**Setting the electron affinity of GeC (wurtzite) by varying the thickness of a hydrogen-capped film with (10-10) faces**

Which thickness of a hydrogen-capped film with (10-10) faces gives GeC (wurtzite) an electron affinity of 1.167 eV, allowing 0.010 eV? The answer comes from calculations with HSE06@PBE, run in GPAW. All calculations start from structures that had been relaxed with PBEsol. Runs can only be done at 5.6, 8.4, 11.2 and 14 Å. Nothing in between is available.

We start at 14 Å and obtain 1.424 eV. With the first run at an extreme setting giving too high a value, there was only one way to go, and 8.4 Å was run next, giving 1.326 eV.

Not far enough yet, so the search moves on to 5.6 Å, which gives 1.168 eV. With 1.168 eV at 5.6 Å, the target is reached.